We ask at which pressure the volume per atom of TlPbI3 (cubic perovskite) reaches 40.0 Å³ within 0.5 Å³, and answer this with PET-MAD-S 1.6 calculations in UPET. We compute this quantity only at 0, 2, 4 and 6 GPa.

The search begins at 0 GPa, which yields 49.1 Å³. So far the value is too high. The known trend that pressure lowers the volume per atom points toward 4 GPa, and the run there produces 42.1 Å³. Drawing a straight line through the two latest results places the target at about 5.2 GPa. At the nearest setting, 6 GPa, we find 40.0 Å³. The result meets the tolerance, and no further runs are needed.

The table below lists all runs described above in the order in which we performed them.

| pressure (GPa) | volume per atom (Å³) |
|---|---|
| 0 | 49.1 |
| 4 | 42.1 |
| 6 | 40.0 |